# A target change in volume per atom among point defects in crystals that contain oxygen

The aim is to find, among 10 point defects in crystals that contain oxygen, a crystal whose change in volume per atom is 1.816 % within 0.200 %. We calculate one candidate after another, using SevenNet-0 in SevenNet 0.13.0.

The following table summarises what earlier calculations tell us about the distance to the site's neighbours of each candidate.

| candidate | crystal structure | defect | mean distance to neighbours (Å) |
|---|---|---|---|
| RbLaO2 | R-3m | S-doped, cell of 28 atoms | 2.902 |
| Ag2O | Pn-3m | 12.5% F | 2.243 |
| Mg2SiO4 | P-3m1 | 3.12% N | 1.721 |
| CaZn2O3 | P3m1 | Ga-doped, cell of 24 atoms | 1.931 |
| IrRu3O8 | R-3 | F-doped, cell of 24 atoms | 2.117 |
| SnSiO4 | Cmmm | N-doped, cell of 24 atoms | 1.773 |
| Ba2SrZr2SnO9 | Cmmm | Cl-doped, cell of 30 atoms | 2.491 |
| Al2O3 | R-3c | Co-doped, cell of 70 atoms | 1.997 |
| AlInCdO4 | Imma | Ga-doped, cell of 28 atoms | 1.975 |
| Lu6WO12 | R-3 | 8.33% S | 2.537 |

Within point defects in crystals that contain oxygen, earlier results show the distances to the site's neighbours and changes in volume per atom mostly rising together, with a larger distance to the site's neighbours usually meaning a larger change in volume per atom. This is what guides our choice.

Starting with Ga-doped CaZn2O3, we get 1.025 %. The value is too low. Co-doped Al2O3 has a larger distance to the site's neighbours, namely 1.997 Å, so it comes next, giving 0.405 %. For Co-doped Al2O3 the result moved the wrong way, against the rule of thumb, which shows that the distance to the site's neighbours does not settle everything. The search continues. To bring the result up, we choose Ag2O with 12.5% F, whose distance to the site's neighbours is larger at 2.243 Å. The calculation gives 1.763 %. This crystal meets the target of 1.816 % within the tolerance, which ends the search after three runs.